# Searching crystals of space group P6_3/mmc for a wanted mean nearest-neighbour distance

In this exercise, the mean nearest-neighbour distance of 8 crystals of space group P6_3/mmc is calculated one at a time with r2SCAN in VASP 6.6.1 until one comes within 0.0300 Å of 2.4623 Å. Known in advance is the mean atomic mass of each candidate, as listed here:

```
candidate  mean atomic mass (u)
LiIn3                     87.85
TiCr2                     50.62
YS                        60.48
MoB2                      39.19
Ta2V3Si                   90.47
NaGaO2                    31.18
TiSb                      84.81
Cr2AlGe                   50.90
```

To pick the next candidate, we use a trend seen in earlier results for crystals of space group P6_3/mmc: a higher mean atomic mass mostly comes with a larger mean nearest-neighbour distance.

First, LiIn3 is calculated, giving 3.1597 Å. That is too high, so the next candidate should have a lower mean atomic mass: TiCr2, with 50.62 u. It gives 2.5132 Å. With the value above the target, MoB2 is chosen for its lower mean atomic mass of 39.19 u. It yields 1.9485 Å. After three runs, the search stops without a match. The results so far and the rule behind the search say that the wanted crystal should have a mean atomic mass between 39.19 u and 50.62 u. None of the untried candidates falls in that range. The closest result was that of TiCr2, with 2.5132 Å.